Problem: which of 11 crystals of space group C2/c has a band gap of 0.9 eV, within 0.2 eV? The band gap is calculated for one candidate at a time with PBEsol in VASP. The mean nearest-neighbour distance of each candidate is known from earlier calculations and is listed in the table below.

```
candidate  mean nearest-neighbour distance (Å)
SrC2                                     1.751
LaScHf2O7                                2.005
Mg3ZnO4                                  2.104
BaSe2                                    2.704
ZrHf3N4                                  2.237
LaTaO4                                   1.989
HfPt2SnS8                                2.414
NaNiS2                                   2.337
Ba2TeO5                                  2.108
SiGeO4                                   1.654
YNbO4                                    1.952
```

Earlier results for crystals of space group C2/c show that those with a larger mean nearest-neighbour distance mostly have a smaller band gap. This guides the choice of the next candidate.

1. We begin with LaScHf2O7 and obtain 4.1 eV.
2. To bring the value down, BaSe2 is calculated (mean nearest-neighbour distance 2.704 Å, larger): 0.5 eV.
3. As the value falls short of the target, the next candidate should have a smaller mean nearest-neighbour distance. This is HfPt2SnS8, at 2.414 Å, which gives 0.8 eV.

Here we have found the crystal in question, and no further run is needed.